**Searching among crystals of space group R3m that contain iodine for a crystal with a prescribed mean nearest-neighbour distance**

Which of 12 crystals of space group R3m that contain iodine has a mean nearest-neighbour distance of 2.547 Å, to within 0.010 Å? To answer this, the mean nearest-neighbour distance is calculated candidate by candidate with PBEsol, using VASP.

The table below gives the known mean atomic mass of all candidates.

| candidate | mean atomic mass (u) |
|---|---|
| Rb2IBrO6 | 47 |
| Rb2TeI3Cl3 | 87 |
| CsRbSI3Br3 | 97 |
| InAgPI | 95 |
| Cs2TeI3Cl3 | 98 |
| Ag2IBr | 106 |
| KS3I | 52 |
| Rb2SI3Br3 | 91 |
| Mg2PI | 52 |
| Rb2SI3Cl3 | 77 |
| Rb2SeI3Cl3 | 82 |
| NaBiPI | 97 |

The choice of candidate follows a trend seen in earlier results for crystals of space group R3m that contain iodine: where the mean atomic mass is higher, the mean nearest-neighbour distance is mostly larger as well.

The first candidate is InAgPI, for which the mean nearest-neighbour distance comes out as 2.749 Å. This is too high, so the next candidate should have a lower mean atomic mass. We choose Rb2SI3Cl3, whose mean atomic mass is 77 u, and obtain 2.736 Å. Because the last result is too high, we move to KS3I, whose mean atomic mass of 52 u is lower. The calculation yields 2.553 Å. This lies within the tolerance around the target of 2.547 Å, so this crystal is the one sought, found after three runs.